# Data for HfTi3O8 (Cmmm): formation energy against share of O replaced by S

The share of O replaced by S at which the formation energy of HfTi3O8 (Cmmm) comes to -2.6893 eV/atom, within 0.1000 eV/atom, is sought. Calculations were performed with WC in SIESTA. No settings other than 0, 25, 50, 87.5 and 100 % were considered in the calculations.

A first run is made at 87.5 %. It gives -1.6324 eV/atom. The value is too high. Since one run does not show which way to go, a second run is made at 25 %. It gives -2.7344 eV/atom. With -2.7344 eV/atom at 25 %, the target is reached. The search required two runs. From an interpolation between the runs, exactly -2.6893 eV/atom is expected at about 27.6 %.